# Finding the biaxial strain in the (001) plane that gives CaSiO3 (cubic perovskite) a wanted density

The question here concerns CaSiO3 (cubic perovskite): what biaxial strain in the (001) plane brings its density to 4.20 g/cm³, give or take 0.01 g/cm³? Calculations with SevenNet-0, carried out in SevenNet, provide the answer. The settings available for the runs are limited to -2.25, -1.5, -0.75 and 0 %.

The search opens with a run at 0 %, and the result is 4.12 g/cm³. The result up to this point is too low. It is known that stretching a crystal usually lowers its density, so the setting has to be shifted accordingly, and with -0.75 % the calculation gives 4.15 g/cm³. A linear estimate from the last two runs places the target at roughly -2.00 %, so the next run is at the nearest available setting, -2.25 %. It gives 4.23 g/cm³. If the last two results are joined by a straight line, the target falls at about -1.69 %. The closest setting on offer is -1.5 %, which gives 4.19 g/cm³. The target is met at -1.5 %, where the result is 4.19 g/cm³. This took four runs.